### Which pressure brings ScAlBi2O6 (P4/mmm) to the desired density

At which pressure does the density of ScAlBi2O6 (P4/mmm) reach 8.6 g/cm³, within 0.1 g/cm³? To answer this I ran calculations with PBE in VASP 6.6.1. As it stands, we can compute results at 0, 4, 8 and 16 GPa and at no other settings.

At 0 GPa, the first calculation gave 7.9 g/cm³. It is known that pressure raises the density. As the value was too low, the next run used 4 GPa, and the result was 8.1 g/cm³. A linear estimate from the last two runs places the target at about 14.0 GPa. I ran the nearest available setting, 16 GPa, and obtained 8.6 g/cm³. As this is within the tolerance, no further runs were needed. The search took three runs in total.